The question here is what biaxial strain in the (001) plane brings the density of Hf2Pd (I4/mmm) to 13.098 g/cm³, within 0.008 g/cm³. Runs with PBE in CP2K are used to find it. Within this data set, results can only be looked up at -1, -0.5, 0, +0.5 and +1 %.

A first run is made at −0.5 %. It gives 13.135 g/cm³. The value so far is too high. Since stretching a crystal usually lowers its density, the next run uses +0.5 %, which gives 13.048 g/cm³. The last two runs define a straight line that meets the target at about −0.07 %. The nearest setting available is 0 %, where the calculation gives 13.093 g/cm³. This meets the target of 13.098 g/cm³ within the tolerance. The search took three runs in total.